Among 8 crystals with the rock-salt structure, the one with an effective hole mass of 1.34 mₑ, within 0.03 mₑ, was sought. The effective hole mass was calculated for one candidate at a time with PBE in Elk. Prior to these calculations, the structures were relaxed with r2SCAN. Earlier calculations have provided the minimum direct gap for each candidate. These values are given below.

\begin{tabular}{lr}
\hline
candidate & minimum direct gap (eV) \\
\hline
MgSe & 2.5 \\
MgS & 3.8 \\
KBr & 4.4 \\
RbI & 3.8 \\
KI & 3.9 \\
AgCl & 3.0 \\
NaI & 3.7 \\
MgO & 4.9 \\
\hline
\end{tabular}

The selection was guided by earlier results for crystals with the rock-salt structure, in which a larger minimum direct gap is mostly accompanied by a larger effective hole mass. For AgCl, the first candidate, the calculation gave 0.70 mₑ. A crystal with a larger minimum direct gap was needed after this low value, and KBr, at 4.4 eV, was calculated, giving 1.36 mₑ. This crystal is thus the one that was looked for, and no further candidates were calculated.